### Matching a wanted band gap across crystals that contain hafnium

The search covers 9 crystals that contain hafnium and looks for a band gap of 5.2 eV, allowing 0.2 eV. Candidates are calculated singly with PBE, using GPAW. A prior relaxation with PBEsol provided the crystal structures on which these calculations are based.

For all candidates the mean atomic mass is known in advance, as the following table shows.

```
candidate,structure,mean atomic mass (u)
HfGeO4,I4_1/a,53
HfSi2O6,C2,37
Hf3GeO8,P-4m2,61
HfSiC2,P6_3mc,58
HfCuGe,I4/mmm,105
CaHfCu7Hg3,Pm,105
Zr3HfAlInN2,P3m1,78
Zr3HfSe8,P1,90
Zr3HfS8,P-43m,59
```

Since, among crystals that contain hafnium, the band gap has mostly been smaller where the mean atomic mass is higher, the workflow takes this into account when choosing the next candidate. Beginning with HfGeO4, the workflow obtains a band gap of 4.3 eV. Since the result lies below the target, a crystal with a lower mean atomic mass is taken next: HfSi2O6, at 37 u, which gives 5.2 eV. This crystal is therefore the one the search was looking for, and the search ends after two runs.